## Minimum direct gap across crystals of space group P3m1: finding a match to the target

Out of 10 crystals of space group P3m1, which one has a minimum direct gap of 1.884 eV within 0.070 eV? Candidates are calculated one at a time with PBEsol in the unnamed plane-wave code to answer this. For each candidate, the formation energy is known from previous calculations and is shown below.

```
candidate	formation energy (eV/atom)
CdPbSe2	-0.40
Hg3Pb3Te4Se2	-0.16
MgHgTe2	-0.47
Al6SbAs3P2	-0.39
Al5InN6	-1.16
Si5Ge	0.01
NaLiS2	-0.88
La3YO6	-3.48
MgZn5Se2S4	-0.86
In3AsP2	-0.20
```

In earlier results for crystals of space group P3m1, those with a higher formation energy have mostly had a smaller minimum direct gap, and this guides the choice here.

1. The search begins with NaLiS2, for which the minimum direct gap is 1.105 eV.
2. The result is too low, so a crystal whose formation energy is lower comes next. That is Al5InN6 (-1.16 eV/atom), which gives 1.458 eV.
3. As the result lies below the target, the search continues with La3YO6, where the formation energy is lower at -3.48 eV/atom, and obtains 3.881 eV.

Going by the results so far and the rule that guided the search, the crystal we want should have a formation energy somewhere between -3.48 eV/atom and -1.16 eV/atom, but none of the candidates still untried falls in that range. The closest result came from Al5InN6, at 1.458 eV, so this is where the search ends after three runs.